You want to know what biaxial strain in the (001) plane brings the Fermi velocity of NiCu2 (I4/mmm) to 4.371 ×10⁵ m/s, give or take 0.004 ×10⁵ m/s. I find out with PBE in FLEUR MaX-R8.1. Keep in mind that the setup allows -0.8, 0, +0.8 and +1.6 % and nothing else.

At 0 %, the first run comes out at 4.403 ×10⁵ m/s. The value lies above the target. To find the direction, I add a run at -0.8 %, which gives 4.437 ×10⁵ m/s.

From the last two runs, a linear estimate gives about +0.75 %. The nearest available setting is +0.8 %, and there I get 4.373 ×10⁵ m/s. It falls within the tolerance, which ends the search after three runs.